A search over pressure for the wanted volume per atom of AlBAsN (Pmm2)

Which pressure brings the volume per atom of AlBAsN (Pmm2) to 11.8 Å³? We accept anything within 0.1 Å³. To find out, we run PBEsol in VASP. There are runs at 0, 4, 8 and 12 GPa. Those are the only settings we can use.

We start at 8 GPa. The result is 11.5 Å³.

The value came out too low. What we know is that pressure lowers the volume per atom. So 0 GPa is the sensible next step. It gives 12.2 Å³.

The last two runs define a straight line. That line reaches the target around 4.6 GPa. So we go to 4 GPa, which gives 11.8 Å³.

That meets the target. At 4 GPa the value is 11.8 Å³. It took three runs.

Below is the full list of runs. Each row is one run, in the order it was made.

\begin{tabular}{lr}
\hline
pressure (GPa) & volume per atom (Å³) \\
\hline
8 & 11.5 \\
0 & 12.2 \\
4 & 11.8 \\
\hline
\end{tabular}